## Finding the strain along [11-20] under uniaxial stress that gives Si2GeC (R3m) a desired Fermi velocity

To find out which strain along [11-20] under uniaxial stress gives Si2GeC (R3m) a Fermi velocity of 6.05 ×10⁵ m/s, within 0.04 ×10⁵ m/s, we carry out a series of revPBE calculations in SIESTA. These calculations start from structures previously relaxed with PBE. Calculations are available only at the following settings: -0.75, 0, +0.75 and +1.5 %.

At 0 %, the first run gives 6.34 ×10⁵ m/s. The value is above the target, but a single run does not show the direction, so we try +0.75 % next and obtain 6.08 ×10⁵ m/s. With 6.08 ×10⁵ m/s at +0.75 %, the target of 6.05 ×10⁵ m/s is met, and the search ends after two runs.